Our task is to find, among 12 films that contain boron, a crystal whose electron affinity is 4.1 eV, within 0.1 eV. We use PBE0@PBE in GPAW and calculate one candidate after another. Keep in mind that the structures were first relaxed with PBEsol, and only then were the values calculated with another method. The table below lists the band gap for each candidate, taken from earlier calculations.

```
candidate	crystal structure	film	band gap (eV)
Al2B3SbN6(11-20)	–	9 Å, Sb at the surface	5.0
Ga2BN3(10-10)	–	8 Å, B at the surface	4.0
BN(110)	–	8 Å, B at the surface	4.6
Al2GaBSb2As2(010)	Cm	10.0 Å	1.9
BAs(110)	zinc blende	16.9 Å	1.7
Ga5B2N7(110)	–	11 Å, B at the surface	3.3
Sr2MgB2O6(100)	C2/m	7.9 Å	5.5
AlGaB2N4(11-20)	P3m1	4.3 Å	3.6
AlBN2(100)	Pmn2_1	9.9 Å	4.8
CsBSe3(001)	P2_1/c	5.9 Å	3.4
Al3In2B5N10(11-20)	–	7 Å, In at the surface	2.5
In2BN3(110)	–	11 Å, B at the surface	1.4
```

Earlier results for films that contain boron show that those with a larger band gap mostly have a smaller electron affinity. We use this to guide our choice.

First we calculate AlBN2(100) and get an electron affinity of 1.6 eV. That is too low, so next we try a crystal with a smaller band gap: Al3In2B5N10(11-20), whose band gap is 2.5 eV. It gives 2.8 eV. The value is below the target. We move to a smaller band gap and pick In2BN3(110), with 1.4 eV, which gives 5.8 eV. A linear estimate based on the last two results points to a band gap of about 2.0 eV. We pick Al2GaBSb2As2(010), whose band gap of 1.9 eV is nearest among the remaining crystals, and get 3.8 eV. A straight line through the last two results puts the target at a band gap of about 1.8 eV. Of the crystals left, BAs(110) comes nearest, with 1.7 eV, and it gives 4.1 eV. So this is the crystal we were looking for, and the search stops here after five runs.